Which of 13 crystals that contain rubidium has a band gap of 3.30 eV, within 0.20 eV? We calculate the band gap one candidate at a time with HSE06@PBE in GPAW 26.7.0. We relax the crystal structures with PBEsol before these calculations.

The table below lists the mean atomic mass of each candidate, which is already known.

```
candidate                  mean atomic mass (u)
Rb2PdCl6 (Fm-3m)                          54.45
CsRbPt3S4 (Fmm2)                         103.54
RbAuTe (Pmma)                            136.68
Rb2TaNbO6 (P4/mmm)                        54.08
CsRb5O6 (Imm2)                            54.69
RbZnF3 (cubic perovskite)                 41.57
RbKF2 (P4/mmm)                            40.64
CsRbTl2BrCl5 (Imm2)                       88.43
RbInH4 (I-4m2)                            34.05
CsRbSn2I6 (P4/mmm)                       121.72
Rb4PdPtC4 (C2/m)                          69.14
RbAlH4 (I-4m2)                            19.41
RbTe (Pbam)                              106.53
```

For crystals that contain rubidium, earlier results show that the band gap mostly falls as the mean atomic mass rises, with a higher mean atomic mass giving a smaller band gap. This steers the search. First we calculate RbInH4 and obtain 4.40 eV. To bring the value down, we take Rb2TaNbO6, a crystal with a higher mean atomic mass of 54.08 u. The result is 3.42 eV. The result identifies this crystal as the one sought, which completes the search.